Using PBE in CP2K, we look for the strain along [110] under uniaxial stress at which SnO2 (I4_1/amd) reaches a minimum direct gap of 1.047 eV, allowing a deviation of 0.007 eV. We cannot choose the setting freely, because runs are possible only at -3, -2, -1 and 0 %.

Our first run is at 0 %. It gives 1.062 eV.

Since the first run, made at the end of the range, gave a value that was too high, every setting that could lower it lies on the same side. We take −2 % next and find 0.992 eV.

The runs at −2 % and 0 % fall on either side of the target, so we try −1 % between them. This yields 1.029 eV.

The settings −1 % and 0 % are neighbours in the available range, and the target of 1.047 eV lies between their results, yet neither result falls within the tolerance. The closer of the two is 0 %, with 1.062 eV. A straight line between the two results reaches the target at about −0.5 %.